Which of 9 crystals that contain aluminium has an effective hole mass of 0.26 mₑ, within 0.03 mₑ? The effective hole mass is calculated with r2SCAN+D3(BJ) in VASP, one candidate at a time. Values of the minimum direct gap for all candidates come from earlier calculations and are shown here.

| candidate | structure | minimum direct gap (eV) |
|---|---|---|
| AlGa4As4N | I-4m2 | 0.7 |
| AlSnTe3 | P-31m | 1.1 |
| Al3Ga2As5 | I-4m2 | 1.6 |
| AlB5N6 | P-62m | 4.5 |
| AlN | wurtzite | 5.0 |
| AlIn7Se8 | Cm | 1.0 |
| AlB5P3N3 | Amm2 | 0.8 |
| AlB6N7 | Fmm2 | 4.2 |
| Al2Ga6Te3Se3S2 | Pm | 1.3 |

In earlier results for crystals that contain aluminium, a larger effective hole mass is mostly found together with a larger minimum direct gap. This helps in picking the next candidate.

For the first candidate, AlB6N7, the calculated effective hole mass is 1.13 mₑ. With the value too high, a candidate with a smaller minimum direct gap follows. AlGa4As4N, whose minimum direct gap is 0.7 eV, gives 0.16 mₑ. According to a straight line through the last two results, a minimum direct gap of about 1.1 eV should meet the target. The closest of the remaining crystals is AlSnTe3, with 1.1 eV, which gives 0.53 mₑ. The last two results, joined by a straight line, point to a minimum direct gap of about 0.8 eV. Running AlB5P3N3 (0.8 eV), the nearest remaining, gives 0.25 mₑ. This is the crystal sought, since its result meets the target of 0.26 mₑ.